We sought the pressure at which the density of BaPbNCl (Pmm2) reaches 6.24 g/cm³, within 0.04 g/cm³, using PBEsol calculations in the unnamed plane-wave code. Only the settings 0, 1.5, 3, 4.5 and 6 GPa are accessible in the present set of runs.

The first run, at 6 GPa, gives 7.06 g/cm³. At this stage the result was too high. It is known that pressure raises the density, so 4.5 GPa was chosen next, giving 6.88 g/cm³. A straight line through the last two runs reaches the target at about −0.8 GPa. The nearest available setting, 0 GPa, gives 6.22 g/cm³. Since this result is within the tolerance, no further runs were needed. In total, the search took three runs.